The target is a lattice parameter c of 5.87 Å for Ge3N4 (P31c), within 0.01 Å. The setting to vary is pressure. Each run uses PBEsol in the unnamed plane-wave code. The settings at which a calculation may be performed are restricted to 0, 4, 8 and 16 GPa.

Start at 0 GPa. The result is 5.95 Å. So far the result was too high. It is known that pressure usually shortens the lattice parameters. That pointed to 8 GPa as the next setting. The run gave 5.87 Å. The target is 5.87 Å, and this is within the tolerance. We stop here.